**Screening crystals of space group P2_1/m for a target Debye temperature**

For 9 crystals of space group P2_1/m, the Debye temperature is computed candidate by candidate with PBE in VASP 6.6.1 until one reaches 433 K within 20 K. Previously calculated volumes per atom for all candidates are as follows.

\begin{tabular}{lr}
\hline
candidate & volume per atom (Å³) \\
\hline
KPH2 & 21.1 \\
Li4H3IO3 & 13.8 \\
LaScO3 & 16.2 \\
BaTeCNCl & 28.5 \\
WMoSi4 & 13.6 \\
Cs2Na2TeS & 36.2 \\
ScGaInN3 & 11.5 \\
Al2AsP & 22.9 \\
BaCNClO & 20.0 \\
\hline
\end{tabular}

Earlier results for crystals of space group P2_1/m show that a larger volume per atom mostly accompanies a lower Debye temperature. This trend guides the choice of candidates. The first calculation, for WMoSi4, yields 659 K. The next candidate, Al2AsP, has a larger volume per atom of 22.9 Å³, chosen because the last result was too high. Its result is 428 K. This is the crystal that was sought, and the search ends.